The aim of this series is to determine at which biaxial strain in the (111) plane the isotopically pure lattice thermal conductivity at 300 K of LiF (rock salt) reaches 13.2 W/(m K), within 0.2 W/(m K). Calculations with PBEsol in VASP are used to answer this. Only the settings -0.5, 0, +0.5 and +1 % are open to calculation in the present work.

The initial run was made at +1 % and produced 12.2 W/(m K). The starting setting was the most extreme one available. Its value fell short of the target. Settings on the far side do not exist, so the search moved the other way. With +0.5 %, the value is 13.2 W/(m K). This value agrees with the target of 13.2 W/(m K) within the tolerance, and the search ends here.